Target mean nearest-neighbour distance among crystals that contain indium

Calculations with SevenNet-l3i5 in SevenNet are made one candidate at a time to find which of 11 crystals that contain indium has a mean nearest-neighbour distance of 2.4711 Å, within 0.0300 Å.

For every candidate, the mean atomic mass is known in advance, as listed here.

```
candidate        mean atomic mass (u)
AlInP2 (F-43m)                     51
MgGaInS4 (R3m)                     48
MgGaIn2 (I-4m2)                    81
In5BN6 (Cm)                        56
Ga3InP4 (Cm)                       56
AlGaInP3 (P3m1)                    51
In4NiAg (I422)                    104
Li2InPd (F-43m)                    59
InBiSeO2 (I4mm)                    87
InBi (P4/nmm)                     162
In2SbAs (P4mm)                    107
```

Among crystals that contain indium, those with a higher mean atomic mass have mostly had a larger mean nearest-neighbour distance in earlier results, and the search uses this as a guide. Candidate 1 is In4NiAg, and the result is 2.8440 Å. Since the value exceeds the target, a crystal with a lower mean atomic mass is chosen next. This is Li2InPd, at 59 u, which gives 2.7795 Å. The value lies above the target, so MgGaInS4, whose mean atomic mass is lower at 48 u, is calculated next. It gives 2.4691 Å. This matches the target within the tolerance, so this crystal is the one sought.